## Which crystal fits? A target volume per atom among crystals of space group Cm

The task is to find a crystal among 10 crystals of space group Cm whose volume per atom is 30.2 Å³. A deviation of 0.4 Å³ is allowed. We calculate one candidate after another with PBE in VASP. The mean atomic mass is already known for each candidate. The table lists it.

| candidate | mean atomic mass (u) |
|---|---|
| Al3Ga2Sb5 | 82.92 |
| Li2ZnO2 | 22.25 |
| SiC7 | 14.02 |
| NaF | 20.99 |
| Al2BN3 | 17.80 |
| GaN | 41.87 |
| Al2BP3 | 26.28 |
| Al2BAs3 | 48.26 |
| Al8N7 | 20.93 |
| AgB2 | 43.16 |

Earlier data on crystals of space group Cm help here. In these, the volume per atom is mostly larger where the mean atomic mass is higher. This tells us which candidate to try.

We start with Li2ZnO2. The result is 11.4 Å³. Too low. We move to a higher mean atomic mass and choose Al3Ga2Sb5 (82.92 u). The result is 30.2 Å³. The value agrees with 30.2 Å³ within the tolerance. So this crystal is the one we wanted.